The aim is to find, among 11 crystals of space group P2/m, one with a minimum optical phonon frequency of 85.94 cm⁻¹, to within 5.00 cm⁻¹. Candidates are calculated one after another with PBEsol, using Quantum ESPRESSO 7.5.

Earlier calculations give the following values of volume per atom for the candidates.

| candidate | volume per atom (Å³) |
|---|---|
| Y2ScAlN4 | 12.1 |
| MgAlSe2I | 27.0 |
| Sc2AlInN4 | 10.8 |
| Y2AlInN4 | 12.4 |
| HfGe3O8 | 10.1 |
| PtSnO4 | 11.4 |
| Y2ScInN4 | 13.1 |
| SiGe3O8 | 9.0 |
| GeSn3O8 | 11.5 |
| PtSnTe4 | 27.5 |
| Si3SnO8 | 8.9 |

The choice is guided by a trend seen earlier for crystals of space group P2/m. Those with a larger volume per atom mostly show a lower minimum optical phonon frequency.

First calculated: HfGe3O8, giving 110.23 cm⁻¹. Since the value lies above the target, we take Y2ScInN4, whose volume per atom is larger at 13.1 Å³. Its result is 102.13 cm⁻¹. The result is too high. We move to a crystal with a larger volume per atom, MgAlSe2I (27.0 Å³), which gives 36.50 cm⁻¹. The runs are finished, with no crystal reaching the target. The search rule and the results collected so far suggest a volume per atom between 13.1 Å³ and 27.0 Å³. Among the candidates not yet tried, none falls between these two values. The best result came from Y2ScInN4, at 102.13 cm⁻¹.